The search asks which of 11 crystals of three elements has a maximum zone-centre phonon frequency without LO shift of 213 cm⁻¹, within 10 cm⁻¹. The maximum zone-centre phonon frequency without LO shift is calculated with PBEsol+D3(BJ) in the unnamed plane-wave code, one candidate at a time.

Earlier calculations supply the volume per atom of the candidates, and the table below gathers these values.

| candidate | structure | volume per atom (Å³) |
|---|---|---|
| Mg2TiO4 | spinel | 10.29 |
| AlCuS2 | P6_3/mmc | 17.64 |
| Sb2Te2S | R3m | 26.97 |
| WMoS4 | P-6m2 | 16.41 |
| Mg2ZnO3 | P-3m1 | 9.24 |
| AlAgO2 | P6_3/mmc | 10.72 |
| AlCuO2 | P6_3/mmc | 9.70 |
| AlAuS2 | P6_3/mmc | 18.38 |
| Mg2Al2Se5 | P-3m1 | 22.01 |
| Mg2SnO4 | spinel | 11.07 |
| Mg2SiO4 | spinel | 9.24 |

The choice of candidates followed a trend seen in earlier results for crystals of three elements, where a larger volume per atom mostly comes with a lower maximum zone-centre phonon frequency without LO shift.

1. The first candidate is Mg2SnO4, which gives 718 cm⁻¹.
2. That result is too high, so the next candidate is a crystal with a larger volume per atom: Mg2Al2Se5, whose volume per atom is 22.01 Å³. It gives 480 cm⁻¹.
3. Since the value lies above the target, the search moves to a larger volume per atom and takes Sb2Te2S (26.97 Å³), which yields 212 cm⁻¹.

This crystal is therefore the one the search was looking for, found after three runs.